Using PET-OMat-S in UPET, I searched for the strain along [100] under uniaxial stress at which the calculated density of Si5Sn3 (C2/c) equals 4.091 g/cm³ to within 0.006 g/cm³. Calculations can be carried out only at the following settings: -3.6, -2.4, -1.2 and 0 %.

My first run used 0 % and gave a value of 4.016 g/cm³. The value obtained so far was too low. Since stretching a crystal usually lowers its density, I chose -1.2 % as the next setting, which gave 4.044 g/cm³.

A straight line through the last two runs reaches the target at about -3.2 %. The nearest available setting is -3.6 %, which gave 4.103 g/cm³. With the target enclosed by the runs at -3.6 % and -1.2 %, the next calculation used -2.4 % and yielded 4.073 g/cm³. No available setting reached the target. The neighbouring settings -3.6 % and -2.4 % gave results on either side of 4.091 g/cm³, but neither fell within the tolerance. The closer of the two was -3.6 %, with 4.103 g/cm³, and a linear interpolation between them places the target at about -3.1 %.